At which strain along [010] under uniaxial stress does the effective electron mass of SiO2 (C2) reach 1.612 mₑ, within 0.010 mₑ? This is answered here by calculations with PBE in GPAW with local orbitals. For reference, the available settings are -2, -1, 0, +1 and +2 %, and no others.

The search starts at −1 %, with a result of 1.547 mₑ. Since the result is too low and the direction is not yet known, the next run is at −2 %. It yields 1.608 mₑ. The value is now close enough to 1.612 mₑ, and the search ends after two runs.